We look among 10 point defects in crystals that contain gold for one with a change in volume per atom of 3.9 %, within 0.1 %. The change in volume per atom is calculated with HISS in the unnamed plane-wave code, one candidate after another.

Earlier calculations provide the distance to the site's neighbours of every candidate. These values are collected in the following table.

<table>
<tr><th>candidate</th><th>crystal structure</th><th>defect</th><th>mean distance to neighbours (Å)</th></tr>
<tr><td>Cu3Au</td><td>Cu3Au type</td><td>Pt-doped, cell of 32 atoms</td><td>2.634</td></tr>
<tr><td>AgAu3</td><td>I4/mmm</td><td>In-doped, cell of 32 atoms</td><td>2.934</td></tr>
<tr><td>AuSn</td><td>NiAs type</td><td>V-doped, cell of 32 atoms</td><td>2.838</td></tr>
<tr><td>CaAl8Au4Si</td><td>P4mm</td><td>Pt-doped, cell of 28 atoms</td><td>2.496</td></tr>
<tr><td>Au5Sn</td><td>R32</td><td>20% Ga</td><td>3.082</td></tr>
<tr><td>Ta3Au</td><td>Pm-3n</td><td>V-doped, cell of 32 atoms</td><td>3.012</td></tr>
<tr><td>K2AuBr4</td><td>P4/mmm</td><td>Rb-doped, cell of 28 atoms</td><td>3.507</td></tr>
<tr><td>Ti3Au</td><td>Pm-3n</td><td>Ta-doped, cell of 32 atoms</td><td>2.956</td></tr>
<tr><td>Au2PdSn3</td><td>R-3c</td><td>16.7% Ga</td><td>2.689</td></tr>
<tr><td>Zn5Au</td><td>P-62m</td><td>20% Al</td><td>2.781</td></tr>
</table>

We know from earlier results that, within point defects in crystals that contain gold, a larger distance to the site's neighbours usually comes with a larger change in volume per atom, and we let this guide the choice.

Our first calculation is for Pt-doped CaAl8Au4Si, and the result is −0.6 %. To raise the value, the next candidate is Au5Sn with 20% Ga, with a larger distance to the site's neighbours, namely 3.082 Å. Its result is 3.9 %. This value lies within the tolerance of the target, so this crystal is the one we were looking for.